Which of these 11 crystals of space group I4/mmm reaches a mean nearest-neighbour distance of 2.507 Å, within 0.020 Å? We find out by running PBEsol in VASP on one candidate after another. Each candidate's mean atomic mass is known in advance, and the table lists it.

<table>
<tr><th>candidate</th><th>mean atomic mass (u)</th></tr>
<tr><td>ZrHf2C3</td><td>80.7</td></tr>
<tr><td>LuNi2SiB2</td><td>57.0</td></tr>
<tr><td>Cd4SnSe5</td><td>96.3</td></tr>
<tr><td>Pb4CCl4</td><td>109.2</td></tr>
<tr><td>Al7CuRu8</td><td>66.3</td></tr>
<tr><td>CeGa2Ni2</td><td>79.4</td></tr>
<tr><td>SnPb4Te5</td><td>158.6</td></tr>
<tr><td>Co2Ni3Si10</td><td>38.3</td></tr>
<tr><td>InPd3</td><td>108.5</td></tr>
<tr><td>Mn8Cr</td><td>54.6</td></tr>
<tr><td>Ba2La2CdO6</td><td>69.2</td></tr>
</table>

Earlier results give a guide for crystals of space group I4/mmm: when the mean atomic mass is higher, the mean nearest-neighbour distance is mostly larger as well.

We begin with InPd3, which gives 2.772 Å.

Too high, so we move to a lower mean atomic mass and try CeGa2Ni2 (79.4 u), which gives 2.513 Å.

That is within the tolerance, so the search is over.